**Screening crystals that contain chromium for a given mean nearest-neighbour distance**

The aim is to find which of 10 crystals that contain chromium has a mean nearest-neighbour distance of 2.277 Å, within 0.010 Å. The mean nearest-neighbour distance is calculated for one candidate at a time with PET-OMat-S in UPET 0.3.1.

Each candidate is listed below with its known mean atomic mass.

```
candidate,mean atomic mass (u)
HfCrWN3 (P3m1),76.06
NbVCrN3 (P-62m),39.64
Cr2TeSe (P-3m1),77.64
LaCrFeO4 (R3m),44.39
CrFe3Si4 (R3),41.48
Ta3VCr2C6 (P3),64.15
CrW3O12 (P4),49.72
Cr3W2N5 (P-6m2),59.37
Cr3Al4C6 (R-3m),25.84
NbCrSi4N6 (P-3m1),28.44
```

The choice was guided by earlier results for crystals that contain chromium, in which a higher mean atomic mass mostly comes with a larger mean nearest-neighbour distance.

1. For the first candidate, Cr3Al4C6, the result is 2.003 Å.
2. Since the value is too low, the next candidate should have a higher mean atomic mass. CrFe3Si4 (41.48 u) is chosen and gives 2.277 Å.

The result matches the target of 2.277 Å, so this is the crystal sought. The search took two runs.